Screening crystals that contain tungsten for a target Young's modulus

Here we search for a Young's modulus of 167.33 GPa, within 10.00 GPa, among 13 crystals that contain tungsten. Candidates are calculated one at a time with PET-OMAD-S in UPET. For each candidate, the formation energy is known from earlier calculations, as shown in the table.

| candidate | formation energy (eV/atom) |
|---|---|
| TiTaW2 (Pmmm) | -0.02 |
| VWSi2Ge2 (P4/mmm) | -0.27 |
| V2WC3 (P-62c) | -0.28 |
| AlW4C3 (P6_3/mmc) | 0.09 |
| Zr2VWN4 (Cm) | -1.15 |
| TaWC (P3m1) | -0.37 |
| TaNb2WGe4 (R3m) | 0.11 |
| HfAlWC (P-6m2) | -0.41 |
| TaW3CN3 (Cm) | -0.17 |
| TaW14Mo (I-42m) | 0.09 |
| TaW2MoP4 (Cm) | -0.69 |
| VW4Si10 (I4/mmm) | -0.46 |
| W2Si3C5 (I-4m2) | 0.17 |

We pick candidates with one trend in mind. In earlier results for crystals that contain tungsten, a higher formation energy mostly came with a lower Young's modulus.

First we calculate TaW2MoP4 and obtain 298.57 GPa. The value is too high, so we choose VWSi2Ge2, which has a higher formation energy of -0.27 eV/atom. The calculation gives 328.77 GPa. This goes against the rule of thumb: VWSi2Ge2 takes us further from the target. Clearly the formation energy is not the only factor, and the search goes on. We need a lower result, which points to a higher formation energy. TaNb2WGe4, with 0.11 eV/atom, gives 102.67 GPa. Fitting a straight line through the last two results, the target lies near a formation energy of 0.00 eV/atom. So we try TiTaW2, with a formation energy of -0.02 eV/atom, and obtain 133.03 GPa. A linear estimate gives a formation energy of about -0.17 eV/atom for the target. The nearest remaining candidate is TaW3CN3 (-0.17 eV/atom), which gives 160.67 GPa. That is close enough to the target of 167.33 GPa, so the search ends with this crystal after five runs.